We sought, among 10 crystals of space group I-4m2, a crystal with a minimum direct gap of 1.709 eV to within 0.100 eV. Candidates were calculated one after another with PBEsol using GPAW.

The mean nearest-neighbour distance of each candidate, known from earlier calculations, is listed in the following table.

| candidate | mean nearest-neighbour distance (Å) |
|---|---|
| Zn3SeS2 | 2.35 |
| Mg2HgSe2S | 2.53 |
| YTaGe2O8 | 1.83 |
| Sc2GeTe2Se2 | 2.77 |
| MgCd2SeS2 | 2.51 |
| ZnCd2Te2S | 2.59 |
| Ca4SbBr2N | 2.69 |
| ZrHf2SiO8 | 1.84 |
| AlGa2N3 | 1.94 |
| Si5Ge | 2.37 |

Among crystals of space group I-4m2, a larger mean nearest-neighbour distance has mostly been found together with a smaller minimum direct gap in earlier results, and the selection of candidates was guided accordingly.

For MgCd2SeS2, the first candidate, the calculation yields 1.302 eV. With the value below the target, the search moved to Si5Ge, a crystal with a smaller mean nearest-neighbour distance (2.37 Å), which gives 0.496 eV. Contrary to the rule of thumb, the result for Si5Ge moved away from the target, indicating that the mean nearest-neighbour distance is not the only factor. As the result falls short of the target, we turned to a crystal with a smaller mean nearest-neighbour distance, namely AlGa2N3 (1.94 Å), which yields 2.270 eV. With the value above the target, the search moved to Zn3SeS2, a crystal with a larger mean nearest-neighbour distance (2.35 Å), which gives 1.703 eV. This agrees with the target of 1.709 eV within the tolerance, so this crystal is the one sought, identified after four runs.